## Effect of strain along [010] under uniaxial stress on the density of CsAlTeSe (Fmmm), with a target value in view

At which strain along [010] under uniaxial stress does the density of CsAlTeSe (Fmmm) reach 4.37 g/cm³, within 0.01 g/cm³? I answer this with PET-MAD-S 1.6 calculations in UPET 0.3.1. I can run calculations only at the following settings: -1.5, 0, +1.5 and +3 %.

My first run is at 0 %. It gives 4.40 g/cm³. The value so far is too high. Since stretching a crystal usually lowers its density, I moved to +3 %, which gives 4.33 g/cm³. A linear estimate from the two latest runs gives about +1.3 %. The closest setting I can use is +1.5 %. It gives 4.37 g/cm³. That is within the tolerance, so the search ends here.